# Which biaxial strain in the (001) plane brings Mg3ZnS4 (Pm-3m) to the wanted mean nearest-neighbour distance

To find the biaxial strain in the (001) plane at which the mean nearest-neighbour distance of Mg3ZnS4 (Pm-3m) comes to 2.522 Å (within 0.003 Å), I did a series of PET-OMAD-S+D3(BJ) calculations with UPET. Runs are possible at -2.25, -1.5, -0.75 and 0 % and at no setting in between.

The first run, at 0 %, gave 2.540 Å. With the current value too high, and given that stretching a crystal usually moves its atoms apart, the sensible next step was -1.5 %. It produced 2.502 Å. Drawing a straight line through the last two results puts the target near -0.71 %, so I went to the closest setting, -0.75 %, and got 2.521 Å. With that, the target of 2.522 Å is met within the tolerance, and the search is done.